### A search of films that contain arsenic for a chosen electron affinity

The aim is to identify, among 13 films that contain arsenic, a crystal with an electron affinity of 4.371 eV within 0.040 eV, calculating the electron affinity of one candidate after another with r2SCAN in GPAW 26.7.0. The geometries are taken from an earlier relaxation carried out with PBE.

Earlier calculations have already provided the band gap of every candidate, summarised in the table that follows.

| candidate | crystal structure | film | band gap (eV) |
|---|---|---|---|
| Ga2BAs3(100) | Imm2 | 7.6 Å | 0.8 |
| Ga5SbAs4(010) | Cm | 4.1 Å | 1.7 |
| Al3GaAs3P(010) | Cm | 4.0 Å | 2.3 |
| Cd2AsCl(11-20) | P3m1 | 4.5 Å | 2.1 |
| GaInAsN(11-20) | P3m1 | 7.6 Å | 0.8 |
| Al4GaAs5(100) | Imm2 | 8.1 Å | 1.5 |
| AlAs(110) | zinc blende | 8.1 Å | 1.5 |
| CdSiAs2(11-20) | – | 8 Å, As at the surface | 0.5 |
| Ga3BiAs2(100) | I-4m2 | 8.5 Å | 0.5 |
| Al3Ga2As3P2(100) | Imm2 | 8.0 Å | 1.5 |
| K2PdAs2(100) | Cmcm | 6.6 Å | 0.8 |
| Al2GaAs3(100) | Imm2 | 10.2 Å | 1.1 |
| Al2GaAsP2(010) | Imm2 | 17.8 Å | 1.3 |

Among films that contain arsenic, a larger band gap has generally gone together with a smaller electron affinity in earlier results, which helps to decide which candidate to try.

First to be calculated is GaInAsN(11-20), which comes out at 4.552 eV. That is too high, so a crystal with a larger band gap is chosen next: Al2GaAs3(100), whose band gap is 1.1 eV. It gives 4.347 eV. This meets the target of 4.371 eV within the tolerance, so this crystal is the match, after two runs.